Target: a minimum direct gap of 2.916 eV for Li5PS4Cl2 (Amm2), within 0.010 eV. The strain along [010] under uniaxial stress is varied, and each run is calculated with r2SCAN in Quantum ESPRESSO 7.5. The underlying structures come from a prior relaxation with PBEsol. Runs can be made at -4.5, -3, -1.5 and 0 % and at no other settings.

At -1.5 %, the first run yields 3.042 eV. Since the value is too high and one point gives no direction, 0 % is tried next, giving 3.104 eV. The last two runs, joined by a straight line, point to about -4.5 %. The nearest setting, -4.5 %, gives 2.910 eV. This lies within the tolerance, and the search is complete.